## Determination of the share of La replaced by Y that gives LaN (rock salt) a prescribed density

The density of LaN (rock salt) depends on the share of La replaced by Y. The setting at which it reaches 6.320 g/cm³, within 0.050 g/cm³, is located here by calculations with r2SCAN in the unnamed plane-wave code. Only the settings 0, 25, 50, 75 and 100 % are accessible to calculation.

A first calculation at 75 % yields 6.081 g/cm³. The result lies below the target. To establish which way to move, a second run is made at 100 %, yielding 5.825 g/cm³. On a linear estimate from the preceding two runs, the target should be met near 52 %. The next run is at 50 %, the nearest setting available, and gives 6.333 g/cm³. This result agrees with the target of 6.320 g/cm³ within the tolerance, and the search ends after three runs.